The biaxial strain in the (0001) plane that gives KGdTeSe (R3m) a chosen volume per atom

At which biaxial strain in the (0001) plane does the volume per atom of KGdTeSe (R3m) reach 33.69 Å³? A deviation of 0.05 Å³ is allowed. The runs use PBE in VASP. The settings at which a calculation may be performed are restricted to 0, +0.75, +1.5 and +2.25 %.

The first result is 33.38 Å³. It comes from the run at 0 %.

So far the result was too low. It is known that stretching a crystal usually gives it more volume. That pointed to +0.75 % as the next setting. The run gave 33.71 Å³.

This result is within the tolerance. In total the search used two runs.

Between the runs, the value 33.69 Å³ is reached at roughly +0.705 %. This comes from interpolation.